The aim is to identify, among 15 crystals of space group P3m1, a crystal with an elastic constant C11 of 78.49 GPa within 3.00 GPa, calculating the elastic constant C11 of one candidate after another with PET-MAD-S 1.6 in UPET.

Earlier calculations give the mean nearest-neighbour distance of each candidate, as listed in the table below.

| candidate | mean nearest-neighbour distance (Å) |
|---|---|
| Al2SbP | 2.46 |
| Zn5HgTe5S | 2.59 |
| Mg6TeSe3S2 | 2.53 |
| GaIn2Sb2P | 2.62 |
| GeSn2Pb3 | 2.81 |
| LiCuBrCl | 2.38 |
| Na2LiBr2Cl | 2.80 |
| In2CS | 2.28 |
| MgZn2BeTe4 | 2.59 |
| K2Cd2SbP | 2.91 |
| GaAlAs2 | 2.46 |
| GaCuSeS | 2.30 |
| Al5InSb4As2 | 2.58 |
| Cd6SeS5 | 2.55 |
| Li6AlPb5 | 2.97 |

The choice is guided by earlier results for crystals of space group P3m1, in which the elastic constant C11 mostly falls as the mean nearest-neighbour distance rises.

1. Starting with GaCuSeS, the calculation gives 100.06 GPa.
2. To bring the result down, a crystal with a larger mean nearest-neighbour distance is needed, and Al2SbP, with a mean nearest-neighbour distance of 2.46 Å, gives 107.41 GPa.
3. For Al2SbP the result departed from the target against expectation, showing that the mean nearest-neighbour distance is only part of the picture. The search carries on from here. Since the result lies above the target, the next candidate should have a larger mean nearest-neighbour distance. The crystal Zn5HgTe5S, with 2.59 Å, gives 76.34 GPa.

The result lies within the allowed deviation from the target, and this crystal ends the search.